The task is to pick from 9 crystals that contain molybdenum the one whose mean nearest-neighbour distance is 2.224 Å, to within 0.020 Å. Each candidate in turn is calculated with PBE, using CP2K.

The mean atomic mass is already known for each candidate.

| candidate | structure | mean atomic mass (u) |
|---|---|---|
| Ti4Mo2BN | P-3m1 | 51.02 |
| Li2HfMoO4 | P-6m2 | 44.04 |
| Rb2MoCl6 | Fm-3m | 53.29 |
| AlW2Mo | Imm2 | 122.65 |
| TiNbMo2 | P2/m | 83.17 |
| W3Mo2Si10 | Fmmm | 68.28 |
| WMoO6 | Pc | 46.97 |
| NiWMo2 | Cmm2 | 108.61 |
| Sr3HfMoO7 | I4mm | 54.11 |

Earlier results on crystals that contain molybdenum show mean atomic mass and mean nearest-neighbour distance rising together in most cases. So a higher mean atomic mass points to a larger mean nearest-neighbour distance.

Starting with WMoO6, we obtain 1.791 Å.

The result falls short of the target, so a higher mean atomic mass is needed. W3Mo2Si10 has 68.28 u and gives 2.606 Å.

Assuming a straight line through the last two results, the target lies at a mean atomic mass of about 58.29 u. We pick Sr3HfMoO7, whose mean atomic mass of 54.11 u is closest, and get 2.177 Å.

The search ends without a match. By the results so far and the search rule, the wanted crystal should have a mean atomic mass between 54.11 u and 68.28 u. No untried candidate lies in that range. The closest result was Sr3HfMoO7's, at 2.177 Å.